**Selecting from films with (110) faces by band gap**

For 12 films with (110) faces, HSE06 calculations in the unnamed plane-wave code determine the band gap one crystal at a time until one matches 2.1 eV within 0.2 eV.

The table below shows the mean nearest-neighbour distance of each candidate, as found in earlier calculations.

| candidate | crystal structure | film | mean nearest-neighbour distance (Å) |
|---|---|---|---|
| ZrO2(110) | P2_1/c | 10.9 Å | 2.04 |
| MgHgTe2(110) | I-42d | 6.8 Å | 2.76 |
| Sr2ZnAsP(110) | Cmc2_1 | 4.1 Å | 2.58 |
| Ba4P2O(110) | Cmce | 13.0 Å | 2.81 |
| Ba2Sn3O8(110) | C2/m | 11.4 Å | 2.11 |
| GaAlSb2(110) | I-42d | 17.4 Å | 2.65 |
| Cs4TlCl5(110) | I4 | 7.6 Å | 3.30 |
| Sr2MgSb2(110) | Cmc2_1 | 9.2 Å | 2.96 |
| HfCu2Se3(110) | C2/m | 7.5 Å | 2.39 |
| Mg2SbN3(110) | Cmc2_1 | 10.2 Å | 1.97 |
| SrGeF6(110) | Fm-3m | 14.9 Å | 1.87 |
| Cd2SeS(110) | I-42d | 8.4 Å | 2.52 |

In earlier results, films with (110) faces whose mean nearest-neighbour distance is larger mostly show a band gap that is smaller. The choice of candidates relies on this.

We start with GaAlSb2(110), whose band gap comes out as 1.2 eV.

The result falls short of the target. We pick HfCu2Se3(110), with a smaller mean nearest-neighbour distance of 2.39 Å, and obtain 2.1 eV.

This is the crystal the search looks for, so the search stops.